# Search for a target density among crystals of space group I4/mmm

Using optB88-vdW in SIESTA, the density is calculated for candidates from a set of 14 crystals of space group I4/mmm, one after another, until one reaches 6.57 g/cm³ within 0.30 g/cm³.

Before the search, the mean atomic mass of all candidates is known. The values are given below.

| candidate | mean atomic mass (u) |
|---|---|
| MnAu2 | 149.6 |
| WSi2 | 80.0 |
| YSc2InN4 | 43.7 |
| Bi2SeO2 | 105.8 |
| SrCo2Ge2 | 70.1 |
| CuO | 39.8 |
| PdBi2 | 174.8 |
| VSi2 | 35.7 |
| TaAl3 | 65.5 |
| PdPb2 | 173.6 |
| Na5In3O4 | 43.6 |
| K2SrTa2O7 | 53.3 |
| K2MgCl4 | 34.9 |
| Ca5Se4O | 53.2 |

Among crystals of space group I4/mmm, a higher mean atomic mass has mostly gone with a higher density in earlier results, and the search makes use of this. The first candidate is YSc2InN4, whose density comes out as 5.64 g/cm³. The value falls short of the target. The next choice is K2SrTa2O7, which has a higher mean atomic mass of 53.3 u, and the calculation gives 6.09 g/cm³. Drawing a straight line through the two most recent results points to a mean atomic mass near 63.5 u. Among the crystals left, TaAl3, at 65.5 u, is nearest, and its result is 6.74 g/cm³. Since this result is within the tolerance of the target value, the search among the candidates is complete.